## Finding a crystal with a set Fermi velocity among crystals of space group R3m

Using PBE in GPAW, calculate the Fermi velocity of 8 crystals of space group R3m one by one until one comes to 3.34 ×10⁵ m/s within 0.04 ×10⁵ m/s. Structures were relaxed beforehand with r2SCAN. Known mean atomic mass for all candidates:

```
candidate  mean atomic mass (u)
TiVCN                      31.2
InBSb2                     92.3
ZnGeAs2                    72.0
ZrHfCN                     73.9
TaNbSiC                    78.5
NbVSiC                     46.0
HfVCN                      63.9
TiNbSiC                    45.2
```

Within crystals of space group R3m, earlier results suggest that a higher mean atomic mass mostly means a higher Fermi velocity. Candidates picked with that in mind.

The first crystal calculated is InBSb2, giving 4.29 ×10⁵ m/s.

Too high, so next a crystal with a lower mean atomic mass: TaNbSiC (mean atomic mass 78.5 u), which gives 4.81 ×10⁵ m/s.

The result for TaNbSiC runs counter to the rule and away from the target, which shows the mean atomic mass is not all that matters. The search goes on. Since the last result is too high, tried HfVCN (a lower mean atomic mass, 63.9 u) and got 3.92 ×10⁵ m/s.

Result above target. Next candidate NbVSiC, whose mean atomic mass of 46.0 u is lower. It gives 3.35 ×10⁵ m/s.

Match found: this is the crystal that was looked for. Search closed.